The pressure at which BaCa2Ti3O9 (Cmmm) reaches the wanted mean nearest-neighbour distance

The question was which pressure brings the mean nearest-neighbour distance of BaCa2Ti3O9 (Cmmm) to 2.088 Å, give or take 0.001 Å. I answered it with rigid-ion Morse runs in LAMMPS. The calculations can only be done at 0, 1.5, 3, 4.5 and 6 GPa, so those are the values to pick from.

The first run, at 6 GPa, gave 2.072 Å. The value is too low. From physics, pressure usually brings the atoms closer together. So the next run uses 3 GPa. The result is 2.082 Å. Drawing a straight line through the last two points gives about 1.2 GPa. The closest I could run was 1.5 GPa, which gave 2.088 Å. This lies within the tolerance of the target. The search took three runs.